# Target substitution energy in point defects in crystals that contain indium

Among 9 point defects in crystals that contain indium, one with a substitution energy of 0.64 eV, within 0.07 eV, is sought. The substitution energy is obtained with PBEsol in the unnamed plane-wave code, one candidate per run. Earlier calculations give the distance to the site's neighbours for every candidate, as shown in the following table.

<table>
<tr><th>candidate</th><th>crystal structure</th><th>defect</th><th>mean distance to neighbours (Å)</th></tr>
<tr><td>GaInCuAgSe4</td><td>I-4</td><td>Tl-doped, cell of 32 atoms</td><td>2.69</td></tr>
<tr><td>Nb3In</td><td>Pm-3n</td><td>Ge-doped, cell of 32 atoms</td><td>2.85</td></tr>
<tr><td>NbInO4</td><td>P2/c</td><td>Ga-doped, cell of 24 atoms</td><td>2.04</td></tr>
<tr><td>In2Ag9Sn</td><td>P2/m</td><td>Mg-doped, cell of 24 atoms</td><td>2.95</td></tr>
<tr><td>ScAlIn2O6</td><td>R3</td><td>Zn-doped, cell of 40 atoms</td><td>2.08</td></tr>
<tr><td>InRh</td><td>CsCl type</td><td>Cd-doped, cell of 32 atoms</td><td>2.79</td></tr>
<tr><td>InCuSe2</td><td>I-42d</td><td>Co-doped, cell of 40 atoms</td><td>2.34</td></tr>
<tr><td>GaIn3AsP3</td><td>Cm</td><td>Zn-doped, cell of 32 atoms</td><td>2.39</td></tr>
<tr><td>Sc2InN3</td><td>P-3m1</td><td>S-doped, cell of 24 atoms</td><td>2.42</td></tr>
</table>

The candidates are point defects in crystals that contain indium. For such point defects in crystals that contain indium, earlier results link a larger distance to the site's neighbours with a lower substitution energy in most cases. The choice relies on this link.

Zn-doped ScAlIn2O6 is calculated first and gives 5.82 eV. The result is too high, so the next candidate has a larger distance to the site's neighbours: Mg-doped In2Ag9Sn, at 2.95 Å. It gives -0.43 eV. Fitting a straight line to the last two points gives a target distance to the site's neighbours near 2.80 Å. Cd-doped InRh, with 2.79 Å, is the nearest candidate left and gives 0.19 eV. Joining the two most recent results by a straight line indicates a distance to the site's neighbours of about 2.67 Å. Among those left, Tl-doped GaInCuAgSe4 (2.69 Å) lies nearest and gives 0.85 eV. No remaining candidate has a distance to the site's neighbours between 2.69 Å and 2.79 Å, which is where the results and the search rule place the wanted crystal. The search therefore ends without a match after four runs. Of the crystals computed, Tl-doped GaInCuAgSe4 came closest, with 0.85 eV.